Which of 15 films with (11-20) faces has an ionisation energy of 5.99 eV, within 0.05 eV? To answer this, we run revTPSS calculations in VASP 6.6.1, one candidate at a time. The crystal structures come from an earlier relaxation with r2SCAN.

The following table shows the band gap of the candidates, which earlier calculations provide.

```
candidate           crystal structure    film  band gap (eV)
ScAl2InN4(11-20)                 P3m1   8.3 Å           1.54
MgHgTe2(11-20)                    R3m   4.6 Å           2.12
Sn3Te2Se(11-20)                 P-3m1   4.4 Å           1.08
AlP(11-20)                   wurtzite  15.4 Å           1.93
CdSe(11-20)                  wurtzite   4.3 Å           2.36
MgSe(11-20)                  wurtzite   6.3 Å           3.13
Al5SbAs3P(11-20)                  R3m   8.1 Å           1.00
B3SbAs2(11-20)                   P3m1   7.0 Å           0.35
Sn3TeSe2(11-20)                 P-3m1   4.4 Å           1.16
LiBC(11-20)                  P6_3/mmc   5.5 Å           0.89
AlGa2In2Sb5(11-20)                R3m   4.5 Å           1.20
Al3In2P5(11-20)                   R3m   6.0 Å           0.68
Al4SbAsP2(11-20)                  R3m   4.1 Å           2.07
AlInSbP(11-20)                    R3m  10.7 Å           0.84
AgHF2(11-20)                     R-3m   9.2 Å           1.92
```

For films with (11-20) faces, earlier results link a larger band gap to a higher ionisation energy in most cases, and this guides the choice.

We start with AlInSbP(11-20), whose ionisation energy comes out at 5.05 eV. Because the result is too low, we move to a larger band gap and choose MgHgTe2(11-20) (2.12 eV). Its result is 5.53 eV. Since the last value is too low, the next candidate is CdSe(11-20), with a larger band gap of 2.36 eV. We obtain 5.97 eV. That is close enough to 5.99 eV, and the search ends with this crystal.